**Among crystals that contain barium, a crystal with the right bulk modulus**

Which of 12 crystals that contain barium has a bulk modulus of 58.2 GPa, within 4.0 GPa? To find out, the bulk modulus is calculated with PET-OMAD-S in UPET 0.3.1, one candidate at a time. Each candidate's mean nearest-neighbour distance has been calculated before, and those values are collected below.

<table>
<tr><th>candidate</th><th>mean nearest-neighbour distance (Å)</th></tr>
<tr><td>BaGe2Sn (Cmcm)</td><td>2.909</td></tr>
<tr><td>BaIn2 (P4/nmm)</td><td>3.233</td></tr>
<tr><td>BaAgSb (P6_3/mmc)</td><td>3.046</td></tr>
<tr><td>Ba2SbCl (R-3m)</td><td>3.374</td></tr>
<tr><td>BaLaAl4 (P6/mmm)</td><td>2.936</td></tr>
<tr><td>Ba2InPO6 (P4/mmm)</td><td>2.047</td></tr>
<tr><td>BaSrFe4P4 (Cmmm)</td><td>2.388</td></tr>
<tr><td>BaNaSi4 (P2/m)</td><td>2.626</td></tr>
<tr><td>Ba3Ge2 (P4_32_12)</td><td>3.044</td></tr>
<tr><td>BaAgSF (P4/nmm)</td><td>2.628</td></tr>
<tr><td>BaB6 (Pm-3m)</td><td>1.938</td></tr>
<tr><td>BaGaSnH (P3m1)</td><td>2.203</td></tr>
</table>

In earlier calculations on crystals that contain barium, a larger mean nearest-neighbour distance has mostly been accompanied by a lower bulk modulus, which gives the search a sensible direction.

1. The calculation begins with BaLaAl4 and returns 40.2 GPa.
2. The result falls short, which calls for a crystal with a smaller mean nearest-neighbour distance. The choice falls on BaAgSF, at 2.628 Å, and the calculation gives 56.5 GPa.

With that, the target of 58.2 GPa is met within the tolerance, and the search has found its crystal after two runs.